**Looking through films that contain germanium for a wanted ionisation energy**

Search over 13 films that contain germanium for an ionisation energy of 8.9 eV, to within 0.2 eV. Calculations: LAK in VASP 6.6.1, one crystal at a time. Geometries: taken from a prior relaxation with r2SCAN.

The candidates and their band gaps, known from earlier runs:

```
candidate	crystal structure	film	band gap (eV)
ZrGeO4(001)	I4_1/a	10.5 Å	4.673
HfGeO4(010)	Cmmm	13.3 Å	2.193
Si2Ge3Sn(010)	Imm2	6.1 Å, H-capped	1.412
Ge6TeSe5(010)	Cm	11.9 Å	1.038
GeSnTeSe(11-20)	R3m	6.3 Å	0.765
Mg2Ge(311)	antifluorite	17.3 Å	0.180
GeO2(100)	Pbcn	8.6 Å	2.613
Ge2SnTe2Se(11-20)	P3m1	6.3 Å	0.839
GeTe(11-20)	R3m	6.3 Å	0.775
TiGeO4(010)	Cmmm	6.5 Å	2.374
BaGeO3(001)	P2_12_12_1	12.8 Å	4.082
SiGeO4(010)	Pc	21.2 Å	3.479
Ge2SnO6(001)	C2/c	7.9 Å	1.698
```

For films that contain germanium, a larger band gap has mostly gone with a higher ionisation energy in earlier results. This guides the choice here. The first crystal calculated is TiGeO4(010), giving 8.3 eV. Too low, so next a crystal with a larger band gap: GeO2(100) (band gap 2.613 eV), which gives 8.8 eV. This crystal meets the target of 8.9 eV. Search ended after two runs.